### Search among crystals that contain oxygen for a target density

Among 12 crystals that contain oxygen, one with a density of 7.791 g/cm³ within 0.200 g/cm³ is sought. PBE calculations in Quantum ESPRESSO treat one candidate at a time. The candidates and their mean atomic masses, known in advance:

| candidate | mean atomic mass (u) |
|---|---|
| AgBiO3 (R-3) | 73 |
| ZrSO (P4/nmm) | 46 |
| Sr2Pt3O8 (R-3m) | 68 |
| CaLaGaO4 (I4mm) | 45 |
| In6IrSi2O8 (Fm-3m) | 63 |
| BaV2PbO6 (P-6m2) | 54 |
| Sr2TiO4 (I4/mmm) | 41 |
| PO2 (fluorite) | 21 |
| MgBeO2 (P3m1) | 16 |
| LiTi2AlO6 (Pmm2) | 23 |
| YVSi2O8 (I-4m2) | 27 |
| HfPbO3 (R3m) | 87 |

The candidates are crystals that contain oxygen. Earlier results for crystals that contain oxygen indicate that a higher mean atomic mass mostly comes with a higher density, and this guides which candidate is tried.

1. BaV2PbO6 comes first and gives 6.628 g/cm³.
2. The next candidate, Sr2Pt3O8, has a higher mean atomic mass of 68 u and gives 7.732 g/cm³.

With this result the crystal meets the target of 7.791 g/cm³, after two runs in all.